## Search for the share of Te replaced by S that gives AlSiTe (R-3m) the wanted mean nearest-neighbour distance

For AlSiTe (R-3m), the share of Te replaced by S was sought at which the calculated mean nearest-neighbour distance equals 2.45 Å within 0.01 Å. All runs used r2SCAN+rVV10 in the unnamed code. Only the settings 0, 25, 50, 75 and 100 % were accessible in the calculations.

The search begins at 75 %, where the result is 2.36 Å. This is below the target, and since a single run does not show which direction to take, a second run follows at 50 %, giving 2.39 Å.

Joining the last two runs by a straight line gives an estimate of about 0 %, and the closest setting that can be used, 0 %, gives 2.50 Å. A straight line through the last two runs reaches the target at about 23 %. The nearest available setting is 25 %, which gives 2.45 Å. With 2.45 Å at 25 %, the target is met after four runs.